**Choosing among crystals that contain hydrogen by band gap**

The task is to find, among 9 crystals that contain hydrogen, a crystal whose band gap is 2.2 eV. A deviation of 0.2 eV is allowed. The calculations use PBE+D3(BJ) in VASP 6.6.1, one crystal after another.

We start from the mean atomic mass, which is known for all candidates:

```json
[
  {"candidate": "H2O (P4_2nm)", "mean atomic mass (u)": 6.00},
  {"candidate": "TiSb2H2O6 (P-3m1)", "mean atomic mass (u)": 35.40},
  {"candidate": "SrCaH4 (P4/nmm)", "mean atomic mass (u)": 21.96},
  {"candidate": "Ag2PH2Cl (Pm)", "mean atomic mass (u)": 47.36},
  {"candidate": "LiYH2F2 (R3m)", "mean atomic mass (u)": 22.64},
  {"candidate": "CdHgH3F (Amm2)", "mean atomic mass (u)": 55.84},
  {"candidate": "LiHO (R3m)", "mean atomic mass (u)": 7.98},
  {"candidate": "InH3O3 (P2_1/c)", "mean atomic mass (u)": 23.69},
  {"candidate": "CdHgH2F2 (Cmmm)", "mean atomic mass (u)": 58.84}
]
```

To choose, we look at earlier results for crystals that contain hydrogen. There, a smaller band gap mostly goes with a higher mean atomic mass. Start with Ag2PH2Cl. Its band gap is 0.9 eV. The result lies below the target. So we turn to TiSb2H2O6, which has a lower mean atomic mass of 35.40 u. Its value is 2.2 eV. This matches the target of 2.2 eV, so this crystal is the answer.